Which strain along [0001] under uniaxial stress gives Mg2ZnO3 (P-3m1) the minimum direct gap we want

At what strain along [0001] under uniaxial stress does the minimum direct gap of Mg2ZnO3 (P-3m1) come to 3.41 eV, to within 0.01 eV? I looked for it with PBEsol+D3(BJ), run in the unnamed code. The settings available to me are -1.5, -1, -0.5 and 0 %, and nothing in between.

Starting at 0 %, I got 3.32 eV. Since the first run already used a setting at the end of the range, there was nowhere to go but back. Its value had been too low. I moved to -1 %. That run gives 3.39 eV.

A linear estimate through the last two runs points to about -1.29 %. -1.5 % is the nearest setting available, and it gives 3.42 eV. This is close enough to 3.41 eV. The search ends after three runs.

The table below lists every run in the order it was done.

```
strain (%)  minimum direct gap (eV)
0                              3.32
-1                             3.39
-1.5                           3.42
```